Out of 16 crystals of three elements, we want the one with a transverse speed of sound of 2.235 km/s, give or take 0.090 km/s. Each candidate gets its own vdW-DF-C09 run in SIESTA 5.4.2. Earlier calculations gave the volume per atom for every candidate. The table lists them.

| candidate | volume per atom (Å³) |
|---|---|
| NiRuBi2 (P-3m1) | 20.194 |
| In4CuAg (I422) | 20.790 |
| Cs2ClF (P4/mbm) | 29.387 |
| TaCuO3 (R-3c) | 11.010 |
| FeNiPd2 (P2/m) | 13.033 |
| LuGaO3 (cubic perovskite) | 10.890 |
| AlPSe4 (I-4) | 25.369 |
| Cs2HgSe (Heusler) | 36.016 |
| Ti3NbN4 (Pm-3m) | 9.733 |
| LaScO3 (P-6m2) | 18.460 |
| HfNF (half-Heusler) | 11.268 |
| HfPtSi (half-Heusler) | 18.538 |
| Zn2TeSe (P3m1) | 25.279 |
| Cs2HgS (Heusler) | 34.047 |
| AlGaSe5 (I-4) | 24.153 |
| YHfNi4 (F-43m) | 13.851 |

Here is a useful trend. Among crystals of three elements, when the volume per atom is larger, the transverse speed of sound is mostly lower. Earlier results show this. We follow it.

For Zn2TeSe, the transverse speed of sound is 2.036 km/s. That's our starting point. Too low. So next we want a smaller volume per atom. That's AlGaSe5, at 24.153 Å³. It gives 2.249 km/s. This crystal fits. The search ends here.